### Selecting one of the crystals that contain bismuth by its minimum direct gap

The aim is to find, among 13 crystals that contain bismuth, a crystal whose minimum direct gap is 3.9 eV within 0.1 eV. Each candidate is calculated in turn with HSE06@PBE in GPAW. The structures were not relaxed with the method used here but with PBE+D3(BJ). The mean atomic mass of each candidate is already known and is listed below.

| candidate | structure | mean atomic mass (u) |
|---|---|---|
| YBiI6 | R3 | 132.41 |
| CdBiClO2 | P2_1/m | 77.77 |
| Bi2Sb2Te3S3 | C2/m | 114.05 |
| BiBrO | P4/nmm | 101.63 |
| BiI3 | P-31m | 147.42 |
| BiSbSe2I2 | Pmc2_1 | 123.75 |
| BiI3 | C2/m | 147.42 |
| BiBr3 | P-31m | 112.17 |
| Bi2Sb2Te3Se3 | Pm | 128.12 |
| BiSbI3Cl3 | P3 | 102.22 |
| BiSb3Te2Se4 | Pm | 114.53 |
| Bi3SbTe5Se | Pm | 146.57 |
| Bi3SbTe6 | Cm | 151.43 |

Earlier results for crystals that contain bismuth show that those with a higher mean atomic mass mostly have a smaller minimum direct gap. This guides the choice among the candidates.

Candidate 1 is Bi3SbTe6. Its minimum direct gap is 0.4 eV. The result is below the target. A lower mean atomic mass is chosen next: BiBrO, with 101.63 u, which gives 3.3 eV. Since the value is too low, CdBiClO2 is taken next for its lower mean atomic mass of 77.77 u. The result is 4.2 eV. The search ended without a match after three runs. Based on the results so far and the search rule, the sought crystal should have a mean atomic mass between 77.77 u and 101.63 u. None of the untried candidates falls in this range. The closest result was that of CdBiClO2, with 4.2 eV.